The question for FeCoB2 (Pmn2_1) is this: at which thickness of a film with (100) faces does its net spin moment per atom come to 0.367 μB, within 0.004 μB? Calculations with PBE in the unnamed code will tell us. The calculations, however, can be carried out only at 4.5, 6, 7.5 and 9 Å, so any answer has to come from among these settings.

Starting at 9 Å, we obtain 0.286 μB. The first run was made at one end of the range of settings, and its value came out too low. Only settings on one side of it are left to try, so we turn next to 6 Å, which gives 0.315 μB. Going on in the same direction, to 4.5 Å, because the last step did not go far enough, we obtain 0.370 μB. Since this is within the tolerance of the target, the search ends at this point.

It is helpful to see the whole sequence at once, so the table below gives each run described above in the order in which it was carried out.

```json
[
  {"thickness (Å)": 9, "net moment per atom (μB)": 0.286},
  {"thickness (Å)": 6, "net moment per atom (μB)": 0.315},
  {"thickness (Å)": 4.5, "net moment per atom (μB)": 0.370}
]
```